**Searching among crystals of the ReO3 type for a given Fermi velocity**

This search runs through 8 crystals of the ReO3 type to find a Fermi velocity of 5.2 ×10⁵ m/s, allowing 0.1 ×10⁵ m/s. Calculations with PBE in CP2K 2026.2 are done for one crystal at a time. For each candidate, the volume per atom is already available from previous calculations.

| candidate | volume per atom (Å³) |
|---|---|
| WSe3 | 30.2 |
| TcO3 | 13.4 |
| ReO3 | 13.3 |
| MoO3 | 14.1 |
| MoS3 | 25.7 |
| OsO3 | 13.2 |
| MoSe3 | 30.4 |
| WS3 | 25.5 |

The choice is guided by earlier results for crystals of the ReO3 type. In these, a larger volume per atom mostly accompanies a lower Fermi velocity.

The first candidate is TcO3. Its Fermi velocity comes out as 7.4 ×10⁵ m/s. To bring the value down, a candidate with a larger volume per atom is taken: MoS3, at 25.7 Å³. The result is 5.2 ×10⁵ m/s. This crystal fulfils the condition. The search ends after two runs.